# Matching a target density within crystals of space group R3 that contain oxygen

Among 8 crystals of space group R3 that contain oxygen, we look for one with a density of 6.170 g/cm³ within 0.030 g/cm³, calculating candidates one at a time with CHGNet 0.3.0+D3(BJ) in the chgnet package. For all candidates, the mean atomic mass is known beforehand and listed below.

| candidate | mean atomic mass (u) |
|---|---|
| Li2TaNbO6 | 38.4 |
| Zn2SiSnO6 | 37.4 |
| Sc3Ga3WO12 | 37.9 |
| Li2TaSbO6 | 41.3 |
| Sc3Al3WO12 | 31.1 |
| Li2TaAsO6 | 36.6 |
| Li2TaVO6 | 34.2 |
| Sc3In3WO12 | 45.0 |

Among crystals of space group R3 that contain oxygen, a higher mean atomic mass has mostly gone with a higher density in earlier results. The choice is guided by this. The search begins with Li2TaAsO6, with a density of 5.909 g/cm³. A higher mean atomic mass should raise the result, so Sc3Ga3WO12 (37.9 u) is calculated next, giving 5.776 g/cm³. Sc3Ga3WO12 moved away from the target despite the rule of thumb, showing that the mean atomic mass does not decide alone. The search continues. Being too low, the result calls for a higher mean atomic mass. Sc3In3WO12, with 45.0 u, gives 6.224 g/cm³. Too high. The next candidate has a lower mean atomic mass: Li2TaSbO6, at 41.3 u, gives 6.157 g/cm³. It is thus the crystal sought, identified after four runs.